The question addressed here is at which share of Se replaced by S the lattice parameter c of ZrSn3Se8 (P-3m1) reaches 6.2108 Å, within 0.0100 Å, and calculations with VASP 6.6.1 at the r2SCAN+D3(BJ) level are used to answer it. Calculations are available only at 0, 12.5, 62.5, 75 and 100 %, so the answer has to be drawn from these settings.

A calculation at 75 % provides the starting value of 6.0247 Å.

The first value undershoots, and to learn which way to proceed a run at 62.5 % is added, which gives 6.0690 Å.

A straight line through the last two runs reaches the target at about 22 %, and the nearest available setting, 12.5 %, gives 6.1857 Å.

A linear estimate based on the two latest runs gives roughly 2 %, and the calculation at the closest available setting, 0 %, returns 6.2112 Å.

Since this meets the target of 6.2108 Å within the tolerance, the search ended here, having required four runs in all.